Search for the strain along [11-20] under uniaxial stress that gives Cd2SeS (P3m1) a target volume per atom

At which strain along [11-20] under uniaxial stress does Cd2SeS (P3m1) have a volume per atom of 26.34 Å³? A deviation of up to 0.01 Å³ is accepted. The search uses PBEsol calculations run in GPAW 26.7.0. Calculations can be performed at 0, +0.5, +1 and +1.5 % and at no other setting.

The first run is made at 0 %. It gives 26.27 Å³. The last result was too low. It follows from physics that stretching a crystal usually gives it more volume. The search accordingly proceeds to +1 %. The run gives 26.34 Å³. The target of 26.34 Å³ is met within the tolerance. The search stops here.